### Finding the thickness of a film with (001) faces that gives RbF (rock salt) a desired band gap

Here the question is at which thickness of a film with (001) faces the band gap of RbF (rock salt) comes to 4.844 eV (within 0.008 eV). Calculations with PBE+D3(BJ) in GPAW provide the answer. We used structures that had previously been relaxed with PBE. Runs are available at 5.7, 11.5, 17.2 and 23 Å and at no other settings.

At 23 Å, the starting point, the result is 4.884 eV. Because the first run was already at a limit of the range and came out too high, the remaining choices all fall on one side. 11.5 Å was next in line and produced 4.846 eV. This is within the tolerance of the target value, so the search ends here after two runs.